Which biaxial strain in the (001) plane brings the density of V2MnCrO8 (C2/m) to 4.249 g/cm³, give or take 0.005 g/cm³? Runs with LDA in VASP settle it. The available runs cover -1, -0.5, 0, +0.5 and +1 % and nothing in between.

The first run, at 0 %, gives 4.216 g/cm³. It is known that stretching a crystal usually lowers its density. With the current value too low, the search moves to -1 % and obtains 4.265 g/cm³. Drawing a straight line through the last two points puts the target near -0.67 %. The closest setting we can use is -0.5 %, and it yields 4.240 g/cm³. None of the settings works. The target of 4.249 g/cm³ lies between the values from -1 % and -0.5 %, adjacent settings that both fall outside the tolerance. Of these, -0.5 % is closer, with 4.240 g/cm³. Interpolating linearly, the target corresponds to about -0.68 %.